Among 11 crystals of 5 elements, a crystal with a band gap of 4.30 eV, within 0.20 eV, is sought. Each candidate is calculated in turn with PBE using ABINIT 10.8.3.

Earlier calculations give the following values of mean nearest-neighbour distance for the candidates.

| candidate | structure | mean nearest-neighbour distance (Å) |
|---|---|---|
| Al2GaB3P3N3 | P31m | 1.779 |
| NaLi2C3N3O3 | Cm | 1.456 |
| Na2AlInSi4O12 | C2 | 1.743 |
| BaSrHfTiO6 | F-43m | 2.174 |
| RbKAl2Ge2O8 | P3 | 1.938 |
| Al3GaSbAs2P | Amm2 | 2.465 |
| ZrAlIn2BO6 | R3m | 1.822 |
| Ti2PdPtSiGe | P-4m2 | 2.559 |
| BaNa2MgP2O8 | P-3 | 1.805 |
| NaLiZrMoO6 | R3 | 1.986 |
| Ti2Si2SN4O | Cm | 1.796 |

The choice of candidates follows a trend seen in earlier results for crystals of 5 elements, where a larger mean nearest-neighbour distance mostly goes with a smaller band gap.

The search starts with Ti2PdPtSiGe, which gives 0.82 eV. Too low. Moving to a smaller mean nearest-neighbour distance, the next candidate is ZrAlIn2BO6 (1.822 Å), with a result of 2.48 eV. The value lies below the target, so NaLi2C3N3O3, whose mean nearest-neighbour distance is smaller at 1.456 Å, is calculated next. It gives 4.68 eV. The value lies above the target, so Al2GaB3P3N3, whose mean nearest-neighbour distance is larger at 1.779 Å, is calculated next. It gives 1.01 eV. This is below the target, so the next candidate has a smaller mean nearest-neighbour distance: Na2AlInSi4O12, with a mean nearest-neighbour distance of 1.743 Å. It gives 4.25 eV. The target of 4.30 eV is met by Na2AlInSi4O12, at 4.25 eV. The search took five runs.